To establish the strain along [001] under uniaxial stress that gives NiSi2 (fluorite) a volume per atom of 12.63 Å³, within 0.01 Å³, a series of LDA calculations is run in CP2K. Calculations are available only at -1.5, 0, +1.5 and +3 %.

Starting at 0 %, the calculation gives 12.67 Å³. So far the result is too high. It is known that stretching a crystal usually gives it more volume. The search therefore moves to -1.5 %, and the result there is 12.63 Å³. The value is thus close enough to the target of 12.63 Å³, and the search concludes.